One candidate at a time, the formation energy of 10 crystals that contain molybdenum is calculated with PBE+D3(BJ) in VASP 6.6.1 until one lies within 0.0200 eV/atom of -0.7631 eV/atom.

Listed below is the volume per atom of every candidate, as obtained in earlier calculations.

```
candidate	structure	volume per atom (Å³)
TaVMo2O11	R3m	14.86
Mo2SeS3	P3m1	17.84
ReMoS4	Pmmn	17.03
MoTeS	Cm	20.98
TaMo3Te2S6	P-6m2	19.15
NbWMoS6	P1	17.47
W2Mo2Se5S3	Pm	18.91
TiPtMo2S8	P3m1	17.69
CrMoS3O3	Pm	20.59
Pt2Mo2Te3Se5	P3m1	21.46
```

The choice draws on earlier results for crystals that contain molybdenum: those with a larger volume per atom mostly show a higher formation energy. The first candidate is NbWMoS6, with a formation energy of -1.0441 eV/atom. Too low. Next comes W2Mo2Se5S3, whose volume per atom is larger, at 18.91 Å³, and its result is -0.7529 eV/atom. This crystal is the one the search was looking for, found after two runs.